# The biaxial strain in the (100) plane at which BaSrZr2O6 (Amm2) reaches a given band gap

For BaSrZr2O6 (Amm2), the band gap should be 5.15 eV, within 0.01 eV. Which biaxial strain in the (100) plane gives this? HSE06@PBE calculations in GPAW are used to find out. The crystal structures were relaxed beforehand with a different method, PBEsol. Runs are possible only at -3, -1.5, 0, +1.5 and +3 %.

First run: +3 %. Result: 5.25 eV. The first run sat at an end of the range. Its value was too high. So only the settings on one side are left. We try +1.5 % next and get 5.18 eV.

The direction was right, but the step was too short. So we go on to -1.5 %. The result is 5.10 eV. From the last two runs, a straight line puts the target at about +0.4 %. The nearest setting is 0 %. There we get 5.15 eV. This is within the tolerance of the target value. We stop here after four runs.